Which of the crystals that contain magnesium has the wanted band gap: work so far

Which of the 10 crystals that contain magnesium reaches a band gap of 1.63 eV, within 0.10 eV? We answer this by calculating candidates one at a time with PBE in Quantum ESPRESSO.

For each candidate, the volume per atom is known from previous calculations, as listed below.

```
candidate         volume per atom (Å³)
MgGeO3 (I4/mcm)                  9.901
MgCuPCl (Pmm2)                  22.726
MgZn3Se4 (P-43m)                24.338
BaMgS2 (P4/mmm)                 27.179
MgZn2O3 (Ama2)                  15.037
Mg3Hg3SeS5 (Cm)                 25.559
MgAl10In (C2/m)                 17.805
MgSnSb2 (R3m)                   35.682
Mg3PbF8 (Cmmm)                  12.247
Mg2SiSnO6 (R3)                  10.293
```

Earlier results for crystals that contain magnesium show that those with a larger volume per atom mostly have a smaller band gap. We use this to guide the choice of candidates.

Our first calculation was for BaMgS2. Its band gap is 0.79 eV. The target lies higher, so we went to a crystal with a smaller volume per atom: MgCuPCl, at 22.726 Å³, which gives 0.00 eV. For MgCuPCl the value went the wrong way, which shows that the volume per atom alone does not decide the outcome. Since the value is too low, we picked Mg3PbF8, which has a smaller volume per atom of 12.247 Å³. The result is 3.75 eV. The last two results define a straight line that reaches the target at a volume per atom of about 18.171 Å³. Among those left, MgAl10In is closest (17.805 Å³), and its result is 0.00 eV. A straight line through the last two results puts the target at a volume per atom of about 15.389 Å³. Of the remaining candidates, MgZn2O3 (15.037 Å³) comes nearest, and it gives 1.62 eV. This is within the tolerance, so this crystal is the one sought.